Calculations with PBE in VASP are used to find out at which biaxial strain in the (11-20) plane the strain normal to the plane of Mg2In2O5 (P6_3/mmc) equals 1.0 %, within 0.2 %. Only the following settings are available for runs: -2, -1, +1 and +2 %.

At +1 %, the starting point, the result is -1.0 %. Because a crystal that is stretched in a plane usually gets thinner across it, a result that is too low points toward -1 %. Running at -1 %, we obtain 1.1 %. That is within the tolerance, and the search is complete.